We look for the pressure that brings the minimum direct gap of KNa2CuO2 (I4mm) to 2.67 eV, within 0.01 eV, using r2SCAN calculations in VASP 6.6.1. Only the settings 0, 4, 8 and 12 GPa are available for calculation.

At 0 GPa, the calculation returns 2.36 eV.

No setting lies past the first one, and that first run gives a value that is too low. The search therefore turns to the remaining side and tries 4 GPa, which produces 2.67 eV.

This one is within the tolerance, and the search finishes.